Goal: find the share of In replaced by B at which InAlN2 (Cm) has a density of 4.8 g/cm³ within 0.1 g/cm³, using PET-OMat-S calculations in UPET 0.3.1. Runs are possible only at 0, 33.3, 66.7 and 100 %.

At 100 %, the first run gives 3.4 g/cm³.

Starting from an extreme setting gave a value that was too low. That leaves settings on one side only, and 66.7 % comes next, with a result of 4.4 g/cm³.

That step went the right way but not far enough, so 0 % is next. It gives 5.4 g/cm³.

A straight line through the last two runs reaches the target at about 40 %. The nearest available setting, 33.3 %, gives 5.0 g/cm³.

Neither 33.3 % nor 66.7 % hits the target of 4.8 g/cm³ within the tolerance, although the two neighbouring settings bracket it. With 5.0 g/cm³, 33.3 % comes closest. On a straight line between their results, the target falls at about 44 %.